## Worked example: choosing from crystals of space group Imma by mean nearest-neighbour distance

Worked exercise: from a list of 14 crystals of space group Imma, identify one with a mean nearest-neighbour distance of 2.99 Å, give or take 0.04 Å. The calculations use PET-OMAD-S in UPET 0.3.1 and are done one by one. For every candidate the mean atomic mass is known beforehand, as listed here.

```
candidate  mean atomic mass (u)
TiCoCuO4                   33.5
WSnS4                      71.8
AlIn                       70.9
WS3                        70.0
Cd3SnTe4                  120.8
ZnAlGaO4                   32.3
MgAlInS4                   42.0
TiSnS4                     49.1
HfSnSe4                   102.2
TiMoN                      52.6
Si2Sn                      58.3
PtSnS4                     73.7
TiSnSe4                    80.4
LaIn2                     122.8
```

Previous results for crystals of space group Imma suggest that a higher mean atomic mass generally accompanies a larger mean nearest-neighbour distance. The choice of candidate is guided by this.

For the first candidate, TiSnS4, we obtain a mean nearest-neighbour distance of 2.45 Å. Too low, so a higher mean atomic mass is wanted. We take HfSnSe4 (102.2 u), which yields 2.67 Å. Since the value is too low, we choose LaIn2, with a higher mean atomic mass of 122.8 u, and obtain 3.07 Å. From a linear estimate, a mean atomic mass of about 118.7 u should hit the target. Of the remaining crystals, Cd3SnTe4 is closest at 120.8 u, and its result is 3.00 Å. This is the crystal we were looking for, so the search ends here.